# Finding the pressure that gives BaNbAl2O6 (I-42m) a chosen volume per atom

Which pressure gives BaNbAl2O6 (I-42m) a volume per atom of 11.14 Å³, within 0.02 Å³? We answer this with CHGNet 0.3.0 calculations in the chgnet package. Here the calculation accepts only a few settings, namely 0, 2, 4 and 6 GPa.

Our first setting is 2 GPa. It gives 10.96 Å³.

The last value is too low, and pressure lowers the volume per atom. So we step to 0 GPa, where the calculation returns 11.14 Å³. That value lies close enough to the target, 11.14 Å³, and we stop after two runs.